Question: at what share of Pb replaced by Sn does the density of PbTe (rock salt) reach 7.01 g/cm³, within 0.08 g/cm³? I answered this with HSE06 calculations in the unnamed plane-wave code. The setting can only take the values 0, 25, 50, 75 and 100 %.

At 75 % the result is 6.81 g/cm³.

That is too low, and one run does not show which direction helps, so I ran 25 % as well: 7.64 g/cm³.

The target is bracketed by 25 % and 75 %. At 50 %, between the two, the result is 7.23 g/cm³.

Between 50 % and 75 % there is no other available setting, and the target, 7.01 g/cm³, lies between their results without either one being within the tolerance. 75 % comes closest with 6.81 g/cm³. Interpolating linearly gives roughly 63 % for the target.